### A worked example: biaxial strain in the (001) plane and the density of SiSn2Pb (Pmm2)

Here we search for one setting. What biaxial strain in the (001) plane brings the density of SiSn2Pb (Pmm2) to 5.886 g/cm³? We accept any result within 0.009 g/cm³. The runs use ABINIT with PBE. We can only run the calculation at a fixed set of settings. These are -1.5, -0.75, 0, +0.75 and +1.5 %.

We begin with a run at +0.75 %. It returns 5.749 g/cm³. Physics tells us that stretching a crystal usually lowers its density. The value is too low, so we step to −0.75 %. The result is 5.836 g/cm³.

Fit a straight line to the last two points. The target falls at roughly −1.61 %. So we run at −1.5 %, the nearest setting. We get 5.881 g/cm³. This is close enough to the target of 5.886 g/cm³. We stop here.